# AlGa2P3 (C222): matching a target strain normal to the plane through the biaxial strain in the (010) plane

The task was to find the biaxial strain in the (010) plane that brought the strain normal to the plane of AlGa2P3 (C222) to 1.6 %, within 0.3 %. Each run was a PET-OMAD-S calculation done in UPET. We could only run calculations at -3, -1.5, +1.5 and +3 %, so we limited the search to these settings.

Our first run was at +1.5 %. It gave -1.5 %.

At this point the value was too low. We knew that a crystal that is stretched in a plane usually gets thinner across it, so we chose -3 % as the next setting, on the side that this pointed to. It gave 2.9 %.

A linear estimate from the last two runs put the target near -1.7 %. We used -1.5 %, the closest setting we could take, and obtained 1.5 %.

Since this was close enough to the target of 1.6 %, no further runs were needed.